This search looks among 11 crystals of four elements for one whose bulk modulus equals 179.03 GPa, within 2.00 GPa. Candidates are calculated one after the other with PBEsol in VASP.

Previous calculations have determined the mean nearest-neighbour distance of each candidate. These values are collected in the table below.

| candidate | structure | mean nearest-neighbour distance (Å) |
|---|---|---|
| CsKMgTe2 | P-4m2 | 3.1786 |
| GaIn3Sb3P | Pm | 2.6198 |
| Zn3HgSeS3 | P3m1 | 2.3652 |
| LaYBe3As4 | P-6m2 | 2.3491 |
| Na2SnAs2S6 | P-3 | 2.4315 |
| In4GeBi2Te | I-42m | 2.7360 |
| Ga2In2AsP3 | Amm2 | 2.4298 |
| Al2GaAsP2 | I-4m2 | 2.3848 |
| Sr2Au2AsP | P-6m2 | 2.7756 |
| Ba2HfNbO6 | P4/mmm | 2.2212 |
| Zn3Cd2Se2S3 | R3m | 2.3992 |

Earlier results for crystals of four elements show that those with a larger mean nearest-neighbour distance mostly have a lower bulk modulus. The next candidate is chosen with this in mind. For the first candidate, CsKMgTe2, the calculation gives 20.37 GPa. Since the value is too low, a candidate with a smaller mean nearest-neighbour distance is chosen next. This is Ba2HfNbO6, whose mean nearest-neighbour distance is 2.2212 Å, and its result is 179.21 GPa. With this result inside the tolerance, the crystal is identified, and the workflow stops after two runs.